Target: a density of states near the Fermi level of 0.705 states/eV per atom, within 0.030 states/eV per atom. Candidates: 9 crystals of space group Im-3m. Each is calculated in turn with PBE, using CP2K. Structures had been relaxed with PBEsol before these calculations.

Each candidate's mean atomic mass, known in advance, is given below.

| candidate | mean atomic mass (u) |
|---|---|
| Mn3AlNi4 | 53.3 |
| AgMo7 | 97.4 |
| Mn3Fe5 | 55.5 |
| Mn3AlPt4 | 121.5 |
| Mn3Co5 | 57.4 |
| Ti3Ni5 | 54.6 |
| WMo7 | 106.9 |
| CoRu7 | 95.8 |
| RuW7 | 173.5 |

For crystals of space group Im-3m, a higher mean atomic mass has mostly gone with a lower density of states near the Fermi level in earlier results, and the choice follows this.

1. Starting with CoRu7, the calculation gives 2.200 states/eV per atom.
2. Too high, so next a crystal with a higher mean atomic mass: RuW7, at 173.5 u. It gives 0.676 states/eV per atom.

This crystal meets the target 0.705 states/eV per atom, and the search ends.